## LaHO (Fddd): pressure required for a given volume per atom

For LaHO (Fddd), the pressure giving a volume per atom of 15.65 Å³, to within 0.10 Å³, was sought through a series of calculations with PBE in Quantum ESPRESSO 7.5. Only the settings 0, 3, 6, 9 and 12 GPa were open to calculation.

The search began at 0 GPa, where the calculation gave 17.60 Å³. The value so far was too high. Since pressure lowers the volume per atom, the next run used 3 GPa, which gave 17.01 Å³. From the last two runs, a linear estimate placed the target at roughly 9.9 GPa. The nearest setting available was 9 GPa, which gave 16.06 Å³. A linear estimate from the last two runs gave about 11.6 GPa, and the calculation was therefore made at 12 GPa, the nearest setting, yielding 15.65 Å³. This lay within the tolerance, and no further settings were tried.